## Screening crystals that contain tellurium for a specified elastic constant C13

Candidates: 15 crystals that contain tellurium. Target: an elastic constant C13 of 69 GPa, within 1 GPa. Method Stillinger-Weber, code LAMMPS, one candidate per run. Earlier calculations give the volume per atom of each candidate:

| candidate | structure | volume per atom (Å³) |
|---|---|---|
| Zn3Cd2TeS4 | R3m | 23.3 |
| Zn5Te4Se | R3m | 27.2 |
| Zn2TeSe | R3m | 25.6 |
| Cd2TeS | P-4m2 | 29.1 |
| Cd6Te3Se2S | P3m1 | 30.2 |
| Zn3Cd2HgTe6 | P3m1 | 31.0 |
| Zn3Cd3Te5S | P3m1 | 29.5 |
| Cd6TeSe4S | P3m1 | 28.1 |
| Zn3Cd3TeSe3S2 | P31m | 25.1 |
| Zn5CdTeS5 | P3m1 | 22.0 |
| Zn4Hg4Te5S3 | P3m1 | 27.1 |
| Cd3Te2Se | I-4m2 | 31.8 |
| Cd3HgTeSe3 | P3m1 | 29.1 |
| Zn3CdTe2SeS | P3m1 | 25.9 |
| Zn6Te4SeS | P-4m2 | 26.0 |

Among crystals that contain tellurium, a larger volume per atom mostly goes with a lower elastic constant C13, according to earlier results. The search uses this.

Starting with Zn5Te4Se gives an elastic constant C13 of 42 GPa.

The value is below the target, so Zn5CdTeS5 comes next. Its volume per atom, 22.0 Å³, is smaller, and its result is 69 GPa.

This crystal meets the criterion, so no further candidates are checked.